Which of 12 crystals of space group I-4m2 has a maximum zone-centre phonon frequency without LO shift of 476.1 cm⁻¹, within 20.0 cm⁻¹? The maximum zone-centre phonon frequency without LO shift is calculated for one candidate at a time, with PET-MAD-S 1.6 in UPET.

The following table lists the candidates together with their volume per atom, taken from earlier calculations.

```
candidate	volume per atom (Å³)
AlGa2SbP2	22.996
GeBi2Te4	33.691
Si5C	16.392
ZrHfW2N4	10.896
InCuAg2	16.837
YGa2InN4	11.702
Si5Sn	22.329
Si5Ge	20.564
Zn2CdTe3	30.624
GaInGeS4	20.166
Al5Sb3As2	26.765
Ga2InB2As5	19.766
```

Among crystals of space group I-4m2, a larger volume per atom has mostly been found together with a lower maximum zone-centre phonon frequency without LO shift in earlier results, and the selection was guided accordingly.

The calculation for the first candidate, Si5C, yields 622.3 cm⁻¹.

The last value lies above the target. Moving to a larger volume per atom, Si5Sn (22.329 Å³) is calculated, and 483.4 cm⁻¹ is obtained.

The target 476.1 cm⁻¹ is thereby met, so this crystal was taken as the one looked for.